The target here is a band gap of 2.40 eV for ZrSi2GeO8 (I-4), accepted within 0.02 eV. Runs at different values of the biaxial strain in the (001) plane are calculated with PBEsol in GPAW until one meets it. No run can be made at settings other than -0.75, 0, +0.75 and +1.5 %.

A first run is made at +1.5 %. It gives 2.10 eV. With the first run at the edge of the available settings already too low, the search can only continue in one direction. It proceeds to +0.75 %, where the result is 2.24 eV. From the last two runs, a linear estimate puts the target at about -0.11 %. The run is made at 0 %, the nearest available setting, and gives 2.39 eV. That is close enough to the target of 2.40 eV, and the search stops after three runs.